**The basal-plane lattice thermal conductivity at 300 K across crystals of three elements: locating a target value**

Sequential PBEsol calculations in VASP are used to identify, among 13 crystals of three elements, a crystal with a basal-plane lattice thermal conductivity at 300 K of 13.62 W/(m K) within 1.00 W/(m K).

For each candidate, the transverse speed of sound is available from earlier calculations and is given in the table below.

```
candidate  structure  transverse speed of sound (km/s)
Al3SbP2         P3m1                               3.4
GaAlSb2         P3m1                               2.4
MgCd2Te3       I-4m2                               1.6
AlIn2As3       I-4m2                               2.4
Al2GaN3         P3m1                               5.2
Al2GaN3        P-3m1                               6.0
InAlSb2        P-4m2                               2.2
CdPbP2         I-42d                               2.0
Mg3TeSe2       I-4m2                               2.0
CsLaSe2         R-3m                               1.9
NaMgAs        P4/nmm                               2.7
AlInAs2        P-4m2                               2.6
Zn2SeS         P-4m2                               2.6
```

The selection is guided by earlier results for crystals of three elements: in these, transverse speed of sound and basal-plane lattice thermal conductivity at 300 K mostly increase together.

The first candidate, Mg3TeSe2, gives a basal-plane lattice thermal conductivity at 300 K of 9.34 W/(m K).

The last value lies below the target. Moving to a higher transverse speed of sound, InAlSb2 (2.2 km/s) is calculated, and 14.12 W/(m K) is obtained.

This crystal meets the criterion. The search ends after two runs.